We look for the pressure at which MnFe2Co4Ni5 (Pmmm) has a net spin moment per atom of 1.313 μB, within 0.007 μB, and run AM05 calculations in VASP to find it. The crystal structures used here are relaxed beforehand with PBEsol. We pick the answer from 0, 4, 8 and 12 GPa, because those are the only settings we can run.

At 0 GPa, the first calculation yields 1.371 μB.

Our first run sits at an extreme setting, and its value comes out too high. Only settings on one side remain, so we try 4 GPa next, which gives 1.316 μB.

With this result inside the tolerance, the search is complete.